Crystals of space group R3c that contain oxygen: identification of a crystal with a specified electronic permittivity

Calculations with PBEsol in VASP 6.6.1 were performed for one candidate at a time, to identify which of 12 crystals of space group R3c that contain oxygen has an electronic permittivity of 5.446 within 0.080. The table below lists the minimum direct gap of each candidate as known from earlier calculations.

\begin{tabular}{lr}
\hline
candidate & minimum direct gap (eV) \\
\hline
ZrZnO3 & 3.67 \\
YGaO3 & 3.92 \\
CaTiO3 & 2.86 \\
AlGaO3 & 3.97 \\
HfZnO3 & 3.54 \\
ZnGeO3 & 1.66 \\
MgTiO3 & 3.60 \\
ScInO3 & 2.82 \\
AlBiO3 & 2.92 \\
ScAlO3 & 4.82 \\
NaNbO3 & 2.67 \\
SrTiO3 & 2.05 \\
\hline
\end{tabular}

Earlier results for crystals of space group R3c that contain oxygen show that those with a larger minimum direct gap mostly have a lower electronic permittivity. This trend guided the choice of candidates.

1. The search starts with MgTiO3, which gives 5.157.
2. Too low. Moving to a smaller minimum direct gap, the next candidate is HfZnO3 (3.54 eV), which yields 4.762.
3. The result for HfZnO3 moved away from the target, contrary to the rule of thumb, so the minimum direct gap alone does not determine the outcome. The search was continued. To raise the result, a candidate with a smaller minimum direct gap was selected: NaNbO3, with 2.67 eV. It gives 5.418.

This crystal meets the criterion, and the search stops here.